Target: a band gap of 4.720 eV for SiGeO4 (Cmmm), within 0.010 eV, set by strain along [100] under uniaxial stress. Runs use mBJ in VASP 6.6.1. All calculations use structures relaxed earlier with PBEsol. Settings other than -2, -1, 0, +1 and +2 % are not available.

First run: 0 %, with 4.771 eV. This is too high, and one run does not show which way to go, so a second run follows at +2 %. It gives 4.667 eV.

By a straight line through the last two results, the target lies at about +1.0 %. Run at the nearest setting, +1 %: 4.717 eV. The result is within the tolerance, so the search stops here, after three runs.